The aim is to find, among 10 crystals that contain tungsten, a crystal with a density of 7.5 g/cm³ within 0.4 g/cm³. Candidates are calculated one after another with GFN1-xTB in tblite. Already available for all candidates is the mean atomic mass, shown in the table.

| candidate | structure | mean atomic mass (u) |
|---|---|---|
| WMoSe4 | Pmma | 99.3 |
| W2SeS3 | Pmm2 | 90.5 |
| NbW7 | Cmmm | 172.5 |
| ZrWSe4 | P-6m2 | 98.5 |
| WSeS | P3m1 | 98.3 |
| TaNbW12 | Cmmm | 177.1 |
| W2Mo2Se3S5 | Pm | 79.7 |
| ZrW3Se8 | Pmm2 | 106.2 |
| WS3 | P6/mmm | 70.0 |
| W2Se3S | P-3m1 | 106.1 |

Among crystals that contain tungsten, a higher mean atomic mass mostly goes with a higher density, according to earlier results. The search uses this to choose the next candidate.

We start with WSeS, which gives 9.1 g/cm³.

Since the value is too high, we turn to W2SeS3, with a lower mean atomic mass of 90.5 u. The result is 8.6 g/cm³.

Next comes WS3, whose mean atomic mass of 70.0 u is closest to the linear estimate of 73.3 u. Its result is 4.2 g/cm³.

A linear estimate from the last two results places the target near a mean atomic mass of 85.4 u. The closest remaining candidate is W2Mo2Se3S5 (79.7 u), which yields 7.4 g/cm³.

This is the crystal that was sought, and no further candidates need to be checked.